**Which of the films that contain silicon has the wanted minimum direct gap**

Among 10 films that contain silicon, we look for a minimum direct gap of 3.59 eV, within 0.10 eV. Calculations with PBEsol in VASP handle one candidate at a time. Previous work has computed the mean nearest-neighbour distance for each candidate. The table collects these values.

| candidate | crystal structure | film | mean nearest-neighbour distance (Å) |
|---|---|---|---|
| Si3Cl(111) | – | 9 Å, H-capped, Cl at the surface | 2.21 |
| SrAl2Si2(11-20) | P-3m1 | 8.4 Å | 2.60 |
| Si2N2O(110) | Cmc2_1 | 4.7 Å | 1.64 |
| MgSiO3(100) | – | 10 Å, Si at the surface | 1.77 |
| Mg2SiSnO6(100) | – | 10 Å, Sn at the surface | 1.86 |
| SiGeN2O(010) | Cm | 6.0 Å | 1.68 |
| HfSiC2(11-20) | P6_3mc | 5.0 Å | 1.91 |
| Al2Ga2SiO8(001) | C2/m | 22.3 Å | 1.80 |
| SrCaSi(010) | Pnma | 9.8 Å | 2.98 |
| Ga2SiGeO7(010) | Cm | 4.1 Å | 1.76 |

Among films that contain silicon, a larger mean nearest-neighbour distance usually goes with a smaller minimum direct gap. The search uses this as a guide.

We start with Al2Ga2SiO8(001). The calculation gives 1.84 eV. This is below the target. A candidate with a smaller mean nearest-neighbour distance should help, and Si2N2O(110) has one, at 1.64 Å. Its result is 3.57 eV. The result falls within the tolerance. This is the crystal the search set out to find.